The target is a minimum direct gap of 1.71 eV, within 0.10 eV, among 12 crystals of space group C2. Each candidate is calculated separately with r2SCAN in GPAW 26.7.0.

The formation energy of the candidates, taken from earlier calculations, is listed below.

```
candidate     formation energy (eV/atom)
Nb2Pb3O8                           −2.16
ZrSeS                              −1.70
LaYTa2O8                           −3.52
Ta2Pb3O8                           −2.18
Pb3As2O8                           −1.42
ZnGa4CdSe8                         −0.76
HfWO5                              −2.87
AlGaCdTe2S2                        −0.75
Al3GaRu2                           −0.69
V2Pb3O8                            −2.05
Zr6TiGeO16                         −3.46
Al2In4Sb3As3                       −0.35
```

For crystals of space group C2, earlier results link a higher formation energy to lower values of minimum direct gap in most cases, which guides the choice of candidate.

1. First comes Al2In4Sb3As3, which gives 0.63 eV.
2. That is too low, so a crystal with a lower formation energy comes next: Pb3As2O8, with −1.42 eV/atom. It gives 3.91 eV.
3. The last two results, joined by a straight line, suggest a formation energy of about −0.70 eV/atom. Among the rest, Al3GaRu2 (−0.69 eV/atom) is nearest. It gives 1.22 eV.
4. Through the last two results, a straight line meets the target near a formation energy of −0.82 eV/atom. ZnGa4CdSe8, with −0.76 eV/atom, is closest of those left and gives 1.95 eV.
5. The value is too high, so AlGaCdTe2S2 is tried next for its higher formation energy of −0.75 eV/atom. It gives 1.68 eV.

This crystal is the one looked for, found after five runs.